From a set of 13 crystals of space group P3m1, a crystal with a minimum direct gap of 1.08 eV, allowing a deviation of 0.10 eV, is to be found. Each candidate is calculated individually in VASP at the PBEsol level.

Values of mean nearest-neighbour distance from earlier calculations are given for each candidate in the following table.

```
candidate   mean nearest-neighbour distance (Å)
MgGeSnS3                                 2.6830
LaYGa2O6                                 2.1633
Y3Sc2GaN6                                2.2997
Mg2HgS3                                  2.4630
Mg3BeO4                                  1.8400
GaInAsP                                  2.4304
Al3In5N8                                 2.0009
LaYIn2O6                                 2.2629
LuAl3N4                                  1.9244
LaYAl2O6                                 2.1013
Si4PbC5                                  1.9047
Zn6Te2SeS3                               2.3899
Zn3BeO4                                  1.8438
```

Earlier results for crystals of space group P3m1 show that those with a larger mean nearest-neighbour distance mostly have a smaller minimum direct gap. This is used to guide the choice of candidates. As the first candidate, Mg3BeO4 is calculated, and its minimum direct gap comes out as 3.92 eV. The last result exceeds the target. A candidate with a larger mean nearest-neighbour distance is therefore calculated: Mg2HgS3 (2.4630 Å), which yields 1.05 eV. The search ends here, since this crystal reaches the target of 1.08 eV within the tolerance after two runs.